**Selecting among crystals that contain aluminium by their minimum direct gap**

Which of 14 crystals that contain aluminium has a minimum direct gap of 1.74 eV, within 0.20 eV? The minimum direct gap was calculated for one candidate at a time with WC in SIESTA 5.4.2. Before these calculations, all structures were relaxed with r2SCAN.

The following table gives the previously known mean atomic mass for every candidate.

| candidate | structure | mean atomic mass (u) |
|---|---|---|
| KAlSiO4 | P6_3 | 23 |
| Na3AlF6 | Fm-3m | 21 |
| Al2SiO5 | P-1 | 20 |
| YAlO3 | R-3c | 33 |
| ScAlIn2N4 | I-4 | 45 |
| AlAsO4 | I-4 | 28 |
| GaAlN2 | P3m1 | 31 |
| AlGa2InAs4 | Cm | 73 |
| Sc3AlGaN5 | I4mm | 30 |
| Ti2AlCuO6 | R3 | 28 |
| LuYScAlO6 | R3 | 43 |
| Al2Ga3InP6 | Cm | 47 |
| Al3GaB2N6 | P3m1 | 21 |
| AlGaIn2As4 | Cm | 78 |

For crystals that contain aluminium, earlier results indicate that the minimum direct gap is mostly smaller where the mean atomic mass is higher. The choice of candidates follows this tendency. A first calculation on AlAsO4 yields 4.52 eV. The next candidate is Al2Ga3InP6, selected for its higher mean atomic mass of 47 u, since the previous value was too high. Its result is 1.30 eV. To raise the result, a candidate with a lower mean atomic mass is needed. LuYScAlO6, at 43 u, gives 4.40 eV. The last two results define a straight line. It reaches the target at a mean atomic mass of about 46 u. Among those left, ScAlIn2N4 is closest, at 45 u, and gives 1.97 eV. The search ends here without a match. Going by the results so far and the rule that guided the search, the wanted crystal should have a mean atomic mass between 45 u and 47 u, but none of the untried candidates falls in that range. The closest result was that of ScAlIn2N4, at 1.97 eV.